Tuning the minimum optical phonon frequency of WSi2 (I4/mmm) by biaxial strain in the (001) plane

The question for this entry: at which biaxial strain in the (001) plane does the minimum optical phonon frequency of WSi2 (I4/mmm) reach 263.06 cm⁻¹, within 1.00 cm⁻¹? We answer it with PBE calculations in Quantum ESPRESSO. Runs are possible only at -2.4, -1.6, -0.8 and 0 %.

The first run, at 0 %, gives 253.15 cm⁻¹. With the first run at an end of the range and its value too low, there is just one side left to search. Next in line is -1.6 %, giving 272.64 cm⁻¹. From the last two runs, a straight line predicts the target at roughly -0.81 %. The nearest setting on offer is -0.8 %. It yields 262.40 cm⁻¹. This is close enough. The answer is -0.8 %, with 262.40 cm⁻¹.

The table below collects every run mentioned so far, kept in the order it was carried out.

| strain (%) | min. optical phonon at Γ (cm⁻¹) |
|---|---|
| 0 | 253.15 |
| -1.6 | 272.64 |
| -0.8 | 262.40 |